# Searching crystals of three elements for a chosen mean nearest-neighbour distance

The goal was to find, among 12 crystals of three elements, a crystal with a mean nearest-neighbour distance of 2.27 Å, give or take 0.03 Å. Candidates were calculated one by one with r2SCAN in VASP 6.6.1.

The table gives the mean atomic mass of each candidate, known in advance.

| candidate | structure | mean atomic mass (u) |
|---|---|---|
| AgAuSn2 | P3m1 | 135.56 |
| Mg4IBr7 | Cm | 65.29 |
| Mg4As2S | P-6m2 | 39.87 |
| YBiCl6 | P4/mmm | 63.82 |
| Hf3CN2 | I4/mmm | 95.92 |
| Al3Sb2P | I-4m2 | 59.24 |
| CuAuSn8 | C222 | 121.02 |
| Mg3BN3 | P4/mmm | 17.96 |
| Hf3WO8 | P2/m | 70.61 |
| LuAlO3 | R3c | 49.99 |
| NiSi2P3 | Imm2 | 34.63 |
| Mg3CuO4 | Pm-3m | 25.06 |

The choice of candidates drew on a pattern seen earlier in crystals of three elements: where the mean atomic mass was higher, the mean nearest-neighbour distance was mostly larger as well.

The search began with Mg3BN3, which gave 1.75 Å.

The result fell short, so a crystal with a higher mean atomic mass came next. Hf3WO8, at 70.61 u, gave 2.05 Å.

A straight line through the last two results put the target at a mean atomic mass of about 109.22 u. Of the remaining candidates, CuAuSn8 came nearest, with 121.02 u, and it gave 2.80 Å.

The last two points, on a straight line, placed the target at a mean atomic mass of about 85.40 u. Among those left, Hf3CN2 with 95.92 u came closest. Its result was 2.26 Å.

This was the crystal in question, since its value lay within the tolerance of the target.